It is to be determined at which biaxial strain in the (001) plane the mean nearest-neighbour distance of MnSi (P2_13) is 2.290 Å, with a tolerance of 0.001 Å. PET-OMat-S calculations in UPET 0.3.1 are used for this. Runs are possible at -2.25, -1.5, -0.75 and 0 % and at no other settings.

A first run was made at −0.75 %, giving 2.282 Å.

The value obtained so far is too low. Since stretching a crystal usually moves its atoms apart, the next run is made with 0 %, which gives 2.290 Å. The result lies within the tolerance of the target, and no further runs are made. In total, two runs were required.